Which of 9 crystals of space group Fmm2 has an estimated Vickers hardness of 5.3 GPa, within 0.1 GPa? The estimated Vickers hardness is calculated with GFN1-xTB in tblite, one candidate at a time. The mean nearest-neighbour distance of each candidate, known from earlier calculations:

| candidate | mean nearest-neighbour distance (Å) |
|---|---|
| Si2Ge3Sn3 | 2.51 |
| Si9Ge2Sn | 2.43 |
| Ga3InAs2P2 | 2.45 |
| Al2Ga2As3P | 2.41 |
| Ge3Sn | 2.50 |
| Al2Ga2AsP3 | 2.40 |
| Si2GeSn | 2.46 |
| Al2Ga5InSb2P6 | 2.45 |
| Si3Sn | 2.44 |

The choice is guided by earlier results for crystals of space group Fmm2: where the mean nearest-neighbour distance is larger, the estimated Vickers hardness is mostly lower.

The search starts with Al2Ga2As3P, which gives 4.8 GPa.

Too low, so next is Al2Ga2AsP3, with its smaller mean nearest-neighbour distance (2.40 Å). It comes out at 5.3 GPa.

That matches the target of 5.3 GPa, so this is the crystal sought. The search ends after two runs.